The question is which strain along [0001] under uniaxial stress gives CaCuP (P6_3/mmc) a minimum optical phonon frequency of 94.88 cm⁻¹, allowing a deviation of 0.60 cm⁻¹. I answer it with UPET 0.3.1, at the PET-OMAD-S level. Calculations can be done at -3, -1.5, 0, +1.5 and +3 % and at no other settings.

The run at 0 % comes first and gives 100.56 cm⁻¹. This lies too high, but from one point I cannot tell which way the setting should move. A second run at -3 % gives 107.26 cm⁻¹. The linear estimate through the last two points is +2.5 %. Taking the nearest available setting, +3 %, I obtain 94.96 cm⁻¹. This is within the tolerance, so I stop here.